We look for the share of Si replaced by C that brings the lattice parameter a of Si (I4/mmm) to 4.36 Å, allowing a tolerance of 0.10 Å. The calculations use PET-OMat-S in UPET. Calculations are available only at 0, 25, 75 and 100 %, so the answer has to be one of these settings.

At 0 %, the starting point, the result is 6.69 Å. Too high at the outermost setting: the remaining candidates all lie on one side. Moving to 75 %, we obtain 4.93 Å.

A straight line through the last two runs reaches the target at about 99 %. The nearest available setting is 100 %, which gives 4.38 Å. Since this is within the tolerance of the target value, the search is complete after three runs.